Question: which of 14 crystals that contain phosphorus has a bulk modulus of 150.3 GPa, within 6.0 GPa? We calculate the bulk modulus with CHGNet 0.3.0 in the chgnet package, one candidate at a time.

Earlier calculations give the volume per atom for each candidate, as follows.

| candidate | structure | volume per atom (Å³) |
|---|---|---|
| InP | wurtzite | 26.4 |
| AlIn3P4 | P-43m | 24.5 |
| WP | WC type | 14.4 |
| CuSnPF | P4/mmm | 18.2 |
| BP | wurtzite | 11.7 |
| InNi2PO6 | R3 | 10.0 |
| GaP | wurtzite | 20.8 |
| Ga4As3P | P-43m | 22.9 |
| AlP | wurtzite | 20.9 |
| InP | zinc blende | 26.4 |
| GaP | R-3m | 21.0 |
| GaAlP2 | P-4m2 | 20.9 |
| ZnGeP2 | I-42d | 20.5 |
| MgBe2P2 | P-3m1 | 14.4 |

Earlier results for crystals that contain phosphorus show that those with a larger volume per atom mostly have a lower bulk modulus. That guides the choice here.

Starting with ZnGeP2, we get a bulk modulus of 57.6 GPa. Too low. So next a crystal with a smaller volume per atom: BP, whose volume per atom is 11.7 Å³. It gives 151.6 GPa. This is the crystal that was sought, with a value matching 150.3 GPa.